The task is to find, among 11 sheets that contain selenium, a crystal with a minimum direct gap of 3.1 eV, to within 0.1 eV. Each candidate is calculated separately with rVV10 in the unnamed plane-wave code.

Before we begin, it helps to see what is known. Earlier calculations give the following mean nearest-neighbour distances for the candidates.

| candidate | form | mean nearest-neighbour distance (Å) |
|---|---|---|
| SnSe | 3 layers | 2.79 |
| AlIn3Se4 | 4 layers | 2.59 |
| Bi4Se3S3 | single layer | 2.76 |
| ScSiSe3 | 2 layers | 2.40 |
| PbSeO3 | 2 layers | 1.87 |
| MoSeS | 3 layers | 2.48 |
| HfIn2Se3 | 2 layers | 2.80 |
| Ga4Se3S | single layer | 2.45 |
| Zr2Hf3SeS9 | single layer | 2.58 |
| BiSe2 | 2 layers | 2.64 |
| Ge2SeS | 3 layers | 2.51 |

Earlier results for sheets that contain selenium show that those with a larger mean nearest-neighbour distance mostly have a smaller minimum direct gap. We use this to guide the choice.

We start the search with MoSeS and obtain 1.4 eV. The value is below the target. We therefore choose ScSiSe3, which has a smaller mean nearest-neighbour distance of 2.40 Å, and obtain 1.4 eV. The result falls short of the target. So we look for a smaller mean nearest-neighbour distance and take PbSeO3, with 1.87 Å. Its result is 3.1 eV. The result lies within the tolerance, so we have found the crystal we wanted after three runs.